## Screening crystals of space group P3m1 for a given volume per atom

Using PET-OMat-S in UPET, we calculate the volume per atom of 10 crystals of space group P3m1 one by one until a value of 11.4 Å³, within 0.6 Å³, is found.

The table below gives the known mean atomic mass for every candidate.

```
candidate,mean atomic mass (u)
BaSr2Ti2SnO9,45
ZrHfSnO6,54
Hf2Si3C5,50
Co5Ir5Ru2,121
GeC5,22
FeNi2Ir3,125
BaZrS3,65
SiGe2Pb,95
Al3CoIr4,114
TiNbV2N4,37
```

The choice of candidates follows a trend from earlier results for crystals of space group P3m1: a higher mean atomic mass mostly comes with a larger volume per atom.

1. GeC5 is calculated first and gives a volume per atom of 7.7 Å³.
2. Since the result falls short of the target, the next candidate has a higher mean atomic mass. This is BaSr2Ti2SnO9 (45 u), which gives 13.1 Å³.
3. Drawing a straight line through the last two points gives a mean atomic mass of about 38 u for the target. TiNbV2N4, with 37 u, is the nearest of those left and gives 11.2 Å³.

It is the crystal that was looked for, and the search ends here.